The target is a mean nearest-neighbour distance of 2.6200 Å for Ti3NbSi2Ge2 (Pmmm), to within 0.0010 Å. The setting varied is strain along [001] under uniaxial stress, and each run uses PBE in GPAW. Runs exist for -1.5, 0, +0.75 and +1.5 % only.

Starting at 0 % yields 2.6129 Å. At this point the value is too low. From physics, stretching a crystal usually moves its atoms apart, so +0.75 % comes next, with a result of 2.6181 Å. A further step in the same direction, to +1.5 %, returns 2.6233 Å. Settings +0.75 % and +1.5 % sit next to each other, and their results enclose 2.6200 Å without either falling within the tolerance. Closest is +0.75 %, giving 2.6181 Å. A linear estimate puts the target at about +1.02 %.

For reference, the runs appear here in the order in which they were made.

| strain (%) | mean nearest-neighbour distance (Å) |
|---|---|
| 0 | 2.6129 |
| 0.75 | 2.6181 |
| 1.5 | 2.6233 |